## Finding the pressure that gives In2CdSe4 (I-42m) the wanted volume per atom

At which pressure does the volume per atom of In2CdSe4 (I-42m) reach 29.86 Å³, within 0.20 Å³? We answer this with RPBE calculations in GPAW 26.7.0. Only 0, 1.5, 3 and 4.5 GPa are available as settings for the runs.

We start at 0 GPa and get 31.79 Å³.

So far the result is too high. We know that pressure lowers the volume per atom, so the next run uses 1.5 GPa and gives 29.97 Å³. With this result inside the tolerance, the search is complete.